Finding the share of S replaced by Se at which MgCdS2 (P3m1) reaches a chosen band gap

Calculations with PBE in VASP are used to find out which share of S replaced by Se brings the band gap of MgCdS2 (P3m1) to 1.91 eV, to within 0.03 eV. Only a fixed set of settings is available for the runs, namely 0, 16.7, 66.7, 83.3 and 100 %.

A first run is made at 100 %, and it gives 1.30 eV. Since the first result was too low and it came from the setting at the very end of the range, the search had to move in the only direction left. This led to 83.3 %, which gave 1.33 eV. Since the last step was in the right direction but too small, the next run is made at 66.7 %. The value there is 1.49 eV. A straight line through the last two runs reaches the target at about 23 %. The nearest setting available is 16.7 %, which gives 1.74 eV. The direction was right, but the step was not large enough, so 0 % is tried next and gives 1.92 eV. With this value inside the tolerance, the search is finished.